Tuning the minimum direct gap of KLaTiO4 (P4/nmm) through the pressure

We searched for the pressure that gave KLaTiO4 (P4/nmm) a minimum direct gap of 2.603 eV, within 0.008 eV. The calculations used AM05 in Quantum ESPRESSO 7.5. Before these calculations, the structures were relaxed with PBEsol. We could run the calculations at 0, 2.5, 5 and 7.5 GPa and at no other settings.

The first run was at 0 GPa. It gave 2.588 eV. The first run sat at the edge of the available settings, and its value came out too low. That left one side to search. 5 GPa came next and gave 2.664 eV. The target lay between the results at 0 GPa and 5 GPa. So we tried 2.5 GPa, between them. It gave 2.628 eV. We stopped here. The neighbours 0 GPa and 2.5 GPa gave results on either side of the target of 2.603 eV, but both fell outside the tolerance. The closer was 0 GPa, at 2.588 eV. Interpolating linearly between them gave roughly 0.9 GPa.